# Determination of the share of O replaced by P yielding a specified lattice parameter a for HfSiO4 (Cmmm)

For HfSiO4 (Cmmm), the share of O replaced by P that brings the lattice parameter a to 7.787 Å within 0.070 Å was sought through calculations with PBEsol in the unnamed code. Results can be obtained at 0, 6.25, 12.5 and 25 %, and at no other settings.

A first run was made at 0 % and gave 6.343 Å.

With the first run placed at the end of the range and its value found to be too low, the settings on one side were excluded. The calculation at 6.25 % followed and gave 6.524 Å.

Continuing in the same direction, a run was made at 12.5 %, which yielded 7.478 Å.

Since the last step approached the target without reaching it, the setting was moved further, to 25 %, yielding 7.783 Å.

This result is within the tolerance, so the search was concluded.